I go through 11 crystals that contain tin one by one, calculating the effective electron mass with r2SCAN in GPAW, until one is within 0.030 mₑ of 0.394 mₑ.

Earlier calculations give the following band gap for the candidates:

\begin{tabular}{lrr}
\hline
candidate & structure & band gap (eV) \\
\hline
Ge3SnO7 & C2 & 1.71 \\
YNbNi2Sn2 & R3m & 0.50 \\
HfSnSO2 & P4/mmm & 0.95 \\
Be2GeSnP4 & I-4 & 1.19 \\
BaSrZrSnO6 & F-43m & 5.05 \\
Ge5SnTeSe5 & P3m1 & 0.44 \\
Hf3SnO8 & Pm-3m & 1.15 \\
Y4HfTi2SnO14 & C2/m & 3.50 \\
Si3SnO8 & Cmmm & 4.42 \\
Ti2SnPbO6 & Amm2 & 1.84 \\
HfSiGeSnO8 & Cmmm & 2.70 \\
\hline
\end{tabular}

For crystals that contain tin, earlier results suggest that the effective electron mass is mostly larger where the band gap is larger. I pick candidates on that basis.

I start with BaSrZrSnO6: 0.458 mₑ. The result is too high. Next is Si3SnO8, with a band gap of 4.42 eV, which is smaller. It gives 0.372 mₑ. This is the crystal sought. Search finished after two runs.